The task is to find the biaxial strain in the (0001) plane that brings the minimum direct gap of MgCdSn2O6 (R3) to 3.443 eV, within 0.020 eV. Each run is a calculation with HSE06@PBE in GPAW. All crystal structures had been optimized with PBEsol before the calculations. The calculations are limited to the settings -2, -1, 0, +1 and +2 %.

At −1 %, the calculation gives 3.518 eV. That is too high. A single point does not show the trend. A run at +1 % gives 3.331 eV. A linear estimate from the last two runs gives about −0.2 %. The nearest setting we can use is 0 %. There the value is 3.433 eV. The tolerance is met. The search took three runs.